At which share of P replaced by As does the lattice parameter b of Ga2InP3 (Cm) reach 3.9710 Å, within 0.0080 Å? We answer this with PBEsol calculations in VASP. Only 0, 16.7, 50, 83.3 and 100 % are available as settings for the runs.

At 83.3 %, the first calculation yields 4.0686 Å. Since the value is too high and one point gives no direction, we add a run at 100 %, which yields 4.0989 Å. From the last two runs, a linear estimate gives about 30 %. The nearest setting we can use is 16.7 %, and it gives 3.9692 Å. That is close enough to the target of 3.9710 Å, and the search ends.